## Bismuth-doped crystals: search by change in volume per atom

Among 9 bismuth-doped crystals, we look for a change in volume per atom of 3.9 %, within 0.1 %. One candidate at a time, SevenNet-l3i5+D3(BJ) calculations in SevenNet 0.13.0 give the change in volume per atom. We start from the distance to the site's neighbours of each candidate, which earlier calculations provide. These values appear in the table below.

```
candidate   crystal structure                                                             defect  mean distance to neighbours (Å)
Cu2HgSiSe4                I-4                                         Bi-doped, cell of 32 atoms                            2.742
Al2Ga2Se3S               P3m1                                         Bi-doped, cell of 48 atoms                            2.705
ZrHf3Se5S3               P3m1                                         Bi-doped, cell of 36 atoms                            2.782
MgZn2CdS4                Amm2                                         Bi-doped, cell of 32 atoms                            2.726
HfTi3O8                    Cm                                         Bi-doped, cell of 36 atoms                            2.214
ZnBeO2                  I-42d                                         Bi-doped, cell of 32 atoms                            2.223
KMgAs                    Pmmn  Bi-doped, −3% biaxial strain in the (100) plane, cell of 24 atoms                            2.915
Cu2ZnSnSe4                I-4                                         Bi-doped, cell of 32 atoms                            2.758
Zn4GeSnO8               F-43m                                         Bi-doped, cell of 28 atoms                            2.328
```

For bismuth-doped crystals, earlier results link a larger distance to the site's neighbours to a smaller change in volume per atom in most cases, and we pick candidates accordingly. The first candidate is Bi-doped ZnBeO2, and its change in volume per atom comes out as 3.6 %. The value falls short, and Bi-doped HfTi3O8 (distance to the site's neighbours 2.214 Å, which is smaller) comes next, giving 3.9 %. This crystal meets the target of 3.9 %, so the search ends after two runs.